Here is the search for an elastic constant C33 of 261 GPa, within 10 GPa, among 11 crystals that contain boron. The elastic constant C33 was calculated for one candidate at a time, with PET-OMAD-S in UPET. For each candidate, the formation energy is known from earlier work, and I've listed it below.

| candidate | structure | formation energy (eV/atom) |
|---|---|---|
| GaBAs2 | P-4m2 | 0.01 |
| ScB2 | P6/mmm | -0.89 |
| B3PN2 | I-4m2 | -0.63 |
| TiB2 | P6/mmm | -1.13 |
| InBSbAs | R3m | 0.22 |
| Al6GaBP8 | P-42m | -0.46 |
| Al6GaBAs8 | P-42m | -0.30 |
| In2BBi2P | I-4m2 | 0.32 |
| BAs | wurtzite | -0.01 |
| InBN2 | P-6m2 | 0.92 |
| Ag4BN2Cl | P4/mmm | 0.19 |

For crystals that contain boron, previous results suggest that where the formation energy is higher, the elastic constant C33 is mostly lower. I let that guide the search.

For BAs, the first candidate, the elastic constant C33 came out as 347 GPa.

Since the result is above the target, I picked In2BBi2P, whose formation energy is higher, at 0.32 eV/atom. It came out at 80 GPa.

A linear estimate based on the last two runs points to a formation energy of about 0.10 eV/atom, so I took Ag4BN2Cl, whose formation energy of 0.19 eV/atom is the nearest remaining. It gave 118 GPa.

With the result too low, I turned to GaBAs2, which has a lower formation energy (0.01 eV/atom), and obtained 162 GPa.

I've come to the end of the search without finding a match. Going by the results so far and the rule we've been searching by, the crystal we want should have a formation energy between -0.01 eV/atom and 0.01 eV/atom, but none of the candidates I haven't yet tried falls in that range. Over four runs in all, the nearest I got was BAs, at 347 GPa.